The target is a minimum direct gap of 0.43 eV, within 0.10 eV. The candidates are 9 crystals of space group P4/mmm that contain hydrogen. Each run uses PBE+D3 in CP2K on one candidate.

The table shows the formation energy for each candidate. These values were obtained in earlier calculations.

```
candidate  formation energy (eV/atom)
K3HI2                          -1.146
Cs3HI2                         -1.186
Li5PH2                         -0.480
Rb3HI2                         -1.154
K4HI3                          -1.298
K4HBr3                         -1.528
Rb5PH2                         -0.103
Na5PH2                         -0.141
Na3HI2                         -0.971
```

The choice of candidates is guided by earlier results. For crystals of space group P4/mmm that contain hydrogen, those with a higher formation energy mostly have a smaller minimum direct gap.

1. The first run is for Cs3HI2. It gives 2.98 eV.
2. Too high a value calls for a higher formation energy. The next candidate is Na5PH2, at -0.141 eV/atom. The result is 0.48 eV.

Na5PH2 meets the target with 0.48 eV. The search took two runs.